## Screening crystals that contain niobium by effective electron mass

Among 8 crystals that contain niobium, one with an effective electron mass of 0.69 mₑ to within 0.06 mₑ is sought. Each candidate in turn is calculated with TPSS in VASP. Before these calculations, the structures were relaxed with PBEsol. For each candidate the minimum direct gap is already known from earlier work of this kind and appears in the table that follows.

| candidate | structure | minimum direct gap (eV) |
|---|---|---|
| Li2TaNbO6 | R-3 | 3.123 |
| TaNbAg2O6 | R3 | 1.758 |
| Na2TaNbO6 | R3 | 2.738 |
| Nb2Cd2O7 | Fd-3m | 2.463 |
| Nb2Pd3Se8 | Pbam | 0.595 |
| Sc2TaNbO8 | P2 | 3.802 |
| Lu2TaNbO8 | P2 | 3.744 |
| Li2NbBiO6 | R-3 | 1.879 |

Among crystals that contain niobium, a larger minimum direct gap has mostly gone together with a larger effective electron mass in earlier results, and the choice of candidates follows this trend. First, Lu2TaNbO8 is calculated. Its effective electron mass comes out as 4.23 mₑ. The result is too high. The next candidate therefore has a smaller minimum direct gap: TaNbAg2O6, at 1.758 eV, which gives 0.59 mₑ. A straight line through the last two results suggests a minimum direct gap near 1.813 eV. Li2NbBiO6, at 1.879 eV, is the nearest remaining candidate and yields 0.68 mₑ. The result agrees with 0.69 mₑ within the tolerance, which identifies this crystal as the one sought.